# Tuning the mean nearest-neighbour distance of ZnS (zinc blende) by strain along [001] under uniaxial stress

For ZnS (zinc blende), the strain along [001] under uniaxial stress is sought at which the mean nearest-neighbour distance equals 2.3406 Å to within 0.0005 Å. The calculations employ Stillinger-Weber and were run in LAMMPS 22 Jul 2025. The runs are restricted to -3, -1.5, 0, +1.5 and +3 %, and no other settings are available.

The initial run was made at −1.5 % and produced 2.3388 Å. The value obtained so far is too low. Since stretching a crystal usually moves its atoms apart, the next run was made at 0 %, which gives 2.3409 Å. The tolerance is met, and the search is accordingly closed. An interpolation between the runs indicates that a value of exactly 2.3406 Å corresponds to roughly −0.21 %.